I want the lattice parameter a of HgS (zinc blende) to come to 5.8946 Å, within 0.0100 Å, and I search for the share of S replaced by Se that achieves this with LDA calculations in CP2K. I can only run the calculations at 0, 25, 50, 75 and 100 %, so the answer must be picked from these settings.

I begin with 50 %, which yields 5.9565 Å. I am above the target and do not yet know in which direction to go. At 75 % I get 6.0198 Å. I fit a straight line to the last two runs and read off about 26 %. The run at 25 %, the nearest available setting, gives 5.8936 Å. This meets the target of 5.8946 Å within the tolerance, and the search stops.